The task is to find which of 12 crystals of space group P-6m2 has a maximum zone-centre phonon frequency without LO shift of 539 cm⁻¹, within 20 cm⁻¹. The maximum zone-centre phonon frequency without LO shift is calculated for one candidate at a time with PBE in GPAW 26.7.0. For each candidate, the bulk modulus is already known from earlier calculations:

<table>
<tr><th>candidate</th><th>bulk modulus (GPa)</th></tr>
<tr><td>Tl3ICl2</td><td>17</td></tr>
<tr><td>ZrHf3</td><td>106</td></tr>
<tr><td>HfMoN2</td><td>292</td></tr>
<tr><td>Ta2SeC</td><td>218</td></tr>
<tr><td>BaAlGa</td><td>36</td></tr>
<tr><td>TiMoGe2</td><td>144</td></tr>
<tr><td>TiWSi2</td><td>170</td></tr>
<tr><td>Al4P2S3</td><td>80</td></tr>
<tr><td>SiSn</td><td>56</td></tr>
<tr><td>BaScGeH</td><td>45</td></tr>
<tr><td>Tl3Br2Cl</td><td>16</td></tr>
<tr><td>Cs3Br2Cl</td><td>11</td></tr>
</table>

Earlier results for crystals of space group P-6m2 show that those with a higher bulk modulus mostly have a higher maximum zone-centre phonon frequency without LO shift. The search uses this to choose the next candidate. First calculated is BaAlGa. Its maximum zone-centre phonon frequency without LO shift comes out as 258 cm⁻¹. To raise the result, the search moves to a higher bulk modulus, choosing TiWSi2 (170 GPa). Its result is 414 cm⁻¹. A straight line through the last two results puts the target at a bulk modulus of about 277 GPa. Of the remaining candidates, HfMoN2 comes nearest, at 292 GPa, and gives 526 cm⁻¹. This crystal meets the target of 539 cm⁻¹, found after three runs.